### The biaxial strain in the (001) plane at which GaInSb2 (P-4m2) reaches a given mean nearest-neighbour distance

Using PET-OMAD-S+D3(BJ) in UPET 0.3.1, we look for the biaxial strain in the (001) plane that gives GaInSb2 (P-4m2) a mean nearest-neighbour distance of 2.688 Å, within 0.002 Å. Calculations are available only at the following settings: -2, -1, 0, +1 and +2 %.

The search starts at 0 %, where the calculation gives 2.671 Å. It helps here to recall that stretching a crystal usually moves its atoms apart. The value obtained so far is too low, so the next run uses +1 %, on the side this indicates, and yields 2.679 Å. A straight line through the last two runs reaches the target at about +2.1 %. The nearest setting available is +2 %, which gives 2.687 Å. With this result inside the tolerance, the search is complete. It took three runs.